Here we search for the share of O replaced by N that gives HfGeO4 (Cmmm) a lattice parameter c of 3.073 Å, to within 0.002 Å. The calculations are done with PET-OMat-S, using UPET. Only the following settings are open to us for calculations: 0, 3.12, 6.25 and 12.5 %. Any answer must come from one of these.

To start, we run the calculation at 3.12 %. It gives 3.080 Å. The value is above the target. With only one result, we do not yet know which direction lowers it, so we try 6.25 % next and get 3.087 Å.

The value got worse, which means we went in the wrong direction. We next run at 0 %, on the opposite side, and get 3.074 Å. This run, at 0 %, gives 3.074 Å and so meets the target. We are done after three runs.